## A target shear modulus among crystals that contain gallium

The search covers 11 crystals that contain gallium and stops at one whose shear modulus is 52.6 GPa, within 2.0 GPa. Calculations use SevenNet-l3i5 in SevenNet 0.13.0, one candidate per run.

Earlier calculations give the formation energy of each candidate, listed below.

| candidate | structure | formation energy (eV/atom) |
|---|---|---|
| GaCu2Bi | P-6m2 | 0.08 |
| Lu2AlGaO6 | R3 | -2.97 |
| Zr2GaNi8Ag | R3m | -0.42 |
| AlGaCoPd | P4mm | -0.60 |
| Al2GaInSbN3 | P1 | -0.29 |
| Ga3InSb2P2 | Fmm2 | -0.22 |
| Na3Ga2In3N6 | P-6 | 0.15 |
| MgScGaO4 | R3m | -2.68 |
| Ga2InBiO6 | R3 | -1.54 |
| AlGaCu | half-Heusler | -0.17 |
| Rb8NbGaO8 | C2/m | -1.44 |

Earlier results for crystals that contain gallium show that those with a higher formation energy mostly have a lower shear modulus. The search uses this to choose the next candidate.

1. The search starts with Na3Ga2In3N6, which gives 31.2 GPa.
2. The result lies below the target. Next is AlGaCoPd, whose formation energy of -0.60 eV/atom is lower, and the calculation gives 36.5 GPa.
3. A straight line through the last two results puts the target at a formation energy of about -2.88 eV/atom. Of the remaining candidates, Lu2AlGaO6 comes nearest, at -2.97 eV/atom, and gives 69.7 GPa.
4. Drawing a straight line through the last two results places the target near a formation energy of -1.75 eV/atom. Next is Ga2InBiO6 (-1.54 eV/atom), which gives 52.6 GPa.

With this value inside the tolerance, the crystal is the one sought, and the workflow finishes after four runs.